Candidate selection for a required longitudinal speed of sound among crystals that contain sodium

Which of 9 crystals that contain sodium has a longitudinal speed of sound of 2.866 km/s, within 0.090 km/s? Candidates are calculated one by one, using PET-OMat-S in UPET.

Values of volume per atom from earlier calculations are available for all candidates and are given here.

```
candidate,volume per atom (Å³)
Na4SrSe2I2 (P4/mmm),36.423
KNa2N9 (C2/m),16.966
Na2HfWO6 (C2),14.160
Na2BiSbTe4 (C2/m),33.057
Na2TaO3 (C2/m),12.050
Na3LiBrCl3 (R3m),29.103
NaLi5S3 (Imm2),16.946
NaGeI3 (P2_1/m),41.810
NaGaS2 (I4/mcm),20.800
```

In crystals that contain sodium, earlier calculations show the longitudinal speed of sound tending to be lower when the volume per atom is larger. Candidates are chosen with this in mind.

1. First candidate: NaGaS2, giving a longitudinal speed of sound of 3.971 km/s.
2. Since the value is too high, the search moves to a larger volume per atom and takes Na3LiBrCl3 (29.103 Å³), which yields 3.496 km/s.
3. The straight line through the two latest results meets the target at a volume per atom of about 40.115 Å³. Among the remaining crystals NaGeI3, with 41.810 Å³, is closest, and its result is 1.354 km/s.
4. The last two results, joined by a straight line, point to a volume per atom of about 32.840 Å³. Na2BiSbTe4, with 33.057 Å³, is the closest remaining candidate and gives 2.896 km/s.

The result lies within tolerance of the target of 2.866 km/s, so the search closes with this crystal.